To find which of 11 films with (11-20) faces reaches a surface energy of 0.60 J/m² within 0.10 J/m², the candidates are calculated in turn with PET-OMAD-S in UPET 0.3.1.

Earlier calculations provide the mean nearest-neighbour distance for every candidate, as shown in the following table.

| candidate | crystal structure | film | mean nearest-neighbour distance (Å) |
|---|---|---|---|
| GaAlAs2(11-20) | R3m | 10.0 Å | 2.439 |
| MoN(11-20) | WC type | 7.2 Å | 2.095 |
| TiB2(11-20) | P6/mmm | 6.0 Å | 1.908 |
| Al3GaPN3(11-20) | P3m1 | 8.3 Å | 1.919 |
| TiTa2NbC4(11-20) | R3m | 6.3 Å | 2.076 |
| TaWC(11-20) | P3m1 | 7.7 Å | 2.089 |
| TaS(11-20) | WC type | 9.8 Å | 2.465 |
| ZnCdTe2(11-20) | P3m1 | 8.8 Å | 2.642 |
| Ga2SbAs(11-20) | R3m | 6.4 Å | 2.495 |
| Al3As2P(11-20) | P3m1 | 9.9 Å | 2.389 |
| NaCoO2(11-20) | R-3m | 7.3 Å | 1.970 |

Previous results for films with (11-20) faces point to a common trend, in which candidates with a larger mean nearest-neighbour distance mostly have a lower surface energy. This trend is used to pick the next candidate.

The first crystal to be calculated is TiB2(11-20), and the result is 4.06 J/m².

The last result exceeds the target, so ZnCdTe2(11-20) is calculated next, with a larger mean nearest-neighbour distance of 2.642 Å. It gives 0.22 J/m².

From the last two points, a straight line predicts a mean nearest-neighbour distance of roughly 2.569 Å. The nearest remaining crystal is Ga2SbAs(11-20), with 2.495 Å. It yields 0.54 J/m².

The search is complete after three runs, because this crystal matches the target within the tolerance.